Using MACE with MACE-MPA-0+D3(BJ), we search for the share of Te replaced by S that brings the density of Bi5SbTe9 (Cm) to 6.63 g/cm³ within 0.07 g/cm³. The accessible settings are restricted to 0, 11.1, 55.6, 77.8 and 100 %.

At 11.1 %, the result is 7.53 g/cm³.

Since the result is too high and a single run fixes no direction, 77.8 % is tried next and gives 6.62 g/cm³. This is within tolerance of the target, and no further runs are needed.